## Dependence of the ionisation energy of As (single layer) on strain along the line at right angles to a shortest lattice vector under uniaxial stress

This experiment determines, with revTPSS in VASP 6.6.1, the strain along the line at right angles to a shortest lattice vector under uniaxial stress at which As (single layer) has an ionisation energy within 0.01 eV of 4.44 eV. The protocol allows calculations at 0, +1, +2 and +3 % and at no intermediate or further settings.

The first run is made at 0 % and gives 4.35 eV. Since the result at the extreme setting was already too low, the search continues on the one remaining side with +1 %, which gives 4.43 eV. This meets the target of 4.44 eV: at +1 % the result is 4.43 eV, after two runs in all.